Suppose we need a crystal with a mean nearest-neighbour distance of 1.7931 Å, within 0.0300 Å, and we have 9 crystals that contain arsenic to choose from. The mean nearest-neighbour distance is calculated with PBEsol in VASP 6.6.1, one candidate at a time. The table below gives the mean atomic mass of each candidate, a value we already know before the search begins.

| candidate | structure | mean atomic mass (u) |
|---|---|---|
| Zr2AuAsO6 | P4/mmm | 55.0 |
| FeSnAs | Pmn2_1 | 83.2 |
| Ga2B2SbAsN2 | Pm | 48.2 |
| Al2AsP | Imm2 | 40.0 |
| Al2GaIn3Sb3As3 | P31m | 88.2 |
| AlGa3BiAs3 | Pm | 83.7 |
| K2SnAs2S6 | P-3 | 49.0 |
| Cd2As2O7 | Fd-3m | 44.2 |
| Li2MgPbAsPO8 | P3 | 34.2 |

For crystals that contain arsenic, earlier results suggest that a higher mean atomic mass usually goes together with a larger mean nearest-neighbour distance. This gives us a useful hint about which candidate to try next. To get started, we calculate Zr2AuAsO6 and obtain 2.1746 Å. To bring the value down toward the target, we pick a crystal with a lower mean atomic mass, namely Li2MgPbAsPO8 with 34.2 u. It yields 1.7812 Å. Since this result falls within the tolerance, we have found the crystal that matches 1.7931 Å, after two runs.